The question to be answered is at which pressure the mean nearest-neighbour distance of LaTe (rock salt) reaches 3.2120 Å, within 0.0040 Å. It is answered by calculations with PBE in VASP. It is assumed that runs are possible at 0, 1.5, 3 and 4.5 GPa and at no other settings.

A first run is made at 4.5 GPa, and a value of 3.1674 Å is obtained. The next setting is fixed by the observation that pressure usually brings the atoms closer together. As the present value is too low, the run is made at 1.5 GPa. It gives 3.2143 Å. This value is accepted, as it lies within the tolerance of the target.